Using GPAW with PBEsol, we search for the biaxial strain in the (0001) plane at which the maximum zone-centre phonon frequency without LO shift of LaAlH6 (R-3m) equals 1601.65 cm⁻¹ within 2.00 cm⁻¹. Calculations can only be run at the following settings: -0.5, 0, +0.5 and +1 %.

The first run, at -0.5 %, gives 1642.25 cm⁻¹. At the extreme setting the value is too high. With no setting further out to try, the search has to continue on the opposite side, and 0 % is the next candidate. Its result is 1628.68 cm⁻¹. A straight line through the last two runs reaches the target at about +1.00 %. The nearest available setting is +1 %, which gives 1602.94 cm⁻¹. This is within the tolerance, so the search stops here.